Finding the biaxial strain in the (001) plane that gives CsIn2Ag2As3 (P-4m2) a chosen volume per atom

Calculations with PBEsol in CP2K are used to find the biaxial strain in the (001) plane at which the volume per atom of CsIn2Ag2As3 (P-4m2) comes to 26.877 Å³, within 0.020 Å³. Calculations can be run only at the settings -0.75, 0, +0.75 and +1.5 %, so the answer has to be taken from among these values.

The first run, at 0 %, gives 26.562 Å³. Here the value is too low, and stretching a crystal usually gives it more volume. This points to +1.5 % as the next setting, which yields 26.890 Å³.

This is close enough to the target to fall within the tolerance, and the search finishes with two runs. Between the runs, the value would equal 26.877 Å³ at roughly +1.441 %.